# Thickness of a film with (11-20) faces required for a given mean nearest-neighbour distance of PtIr (R-3m)

The aim is to find the thickness of a film with (11-20) faces at which the mean nearest-neighbour distance of PtIr (R-3m) reaches 2.6231 Å, within 0.0030 Å. This is determined by calculations with PBEsol in VASP. Runs can be carried out at 5.5, 6.9, 8.2 and 9.6 Å and at no other settings.

The first setting tested was 8.2 Å, giving 2.6282 Å. The value exceeds the target, and with a single point the direction of change is unknown. A second calculation at 9.6 Å gave 2.6464 Å. The change went the wrong way, so 5.5 Å was calculated next, on the other side, giving 2.5682 Å. As the results at 5.5 Å and 8.2 Å fall on either side of the target, 6.9 Å was calculated next and gave 2.6219 Å. The required value of 2.6231 Å is reproduced within the tolerance. No further settings were tried.

The runs are summarised below in chronological order.

```
thickness (Å)  mean nearest-neighbour distance (Å)
8.2                                         2.6282
9.6                                         2.6464
5.5                                         2.5682
6.9                                         2.6219
```